# Determination of the pressure that gives Cu2Ag3AuSn2 (Amm2) a specified lattice parameter a

At which pressure does the lattice parameter a of Cu2Ag3AuSn2 (Amm2) come to 4.59 Å, within 0.01 Å? Calculations with PBE, performed in SIESTA, are used to answer this. Calculations are available only at the following settings: 0, 5, 10, 15 and 20 GPa.

A first calculation at 0 GPa yields 4.69 Å. With the result too high, the next setting is chosen on the side indicated by physics: pressure usually shortens the lattice parameters. The run at 10 GPa returns 4.59 Å. The result agrees with the target of 4.59 Å within the tolerance, so no further runs are needed.